**NaF (rock salt): matching a target pressure by varying the volume per atom**

The question was at which volume per atom the pressure of NaF (rock salt) reached -0.2 GPa, within 0.2 GPa. We answered it with PBE+D4 calculations in VASP. Runs were possible only at 12.288, 12.623, 12.792 and 13.056 Å³.

At 13.056 Å³, the first run gave -1.0 GPa. A smaller volume means a higher pressure. The value so far was too low, so this fixed the side to search. We ran 12.792 Å³ and obtained -0.1 GPa. That met the tolerance. The search was over after two runs. By interpolation, exactly -0.2 GPa corresponded to about 12.821 Å³.